Consider AlNi (CsCl type). Calculations with PET-OMAD-S in UPET 0.3.1 are used to find the share of Ni replaced by Rh at which its mean nearest-neighbour distance equals 2.535 Å, to within 0.005 Å. Runs are available only at 0, 25, 50, 75 and 100 %, and no intermediate settings may be used.

We begin at 100 % and obtain 2.572 Å. With the first setting taken from one end of the range, the value it gives is too high, and so the search can only continue in one direction. Moving on to 75 %, we obtain 2.555 Å.

The straight line through the two latest runs meets the target at about 46 %. Taking the nearest available setting, 50 %, we find 2.535 Å. The result is within the tolerance of the target, so we stop here, having made three runs.